### Worked exercise: finding the biaxial strain in the (0001) plane that gives ZrPCl (P3m1) a chosen density

Problem: at which biaxial strain in the (0001) plane does the density of ZrPCl (P3m1) reach 4.00 g/cm³, within 0.01 g/cm³? We answer this with calculations using LDA in CP2K 2026.2. The allowed settings are -1.6, -0.8, 0, +0.8 and +1.6 %, and no others.

We begin at 0 %. The result is 3.97 g/cm³. We have a value that is too low. It is known that stretching a crystal usually lowers its density. That points the search toward -0.8 %. With -0.8 % we obtain 4.02 g/cm³. The settings -0.8 % and 0 % are neighbours. The target 4.00 g/cm³ lies between their results. Neither result is within the tolerance, however. The closer of the two is -0.8 %, with 4.02 g/cm³. A straight line between the two results reaches the target at about -0.48 %.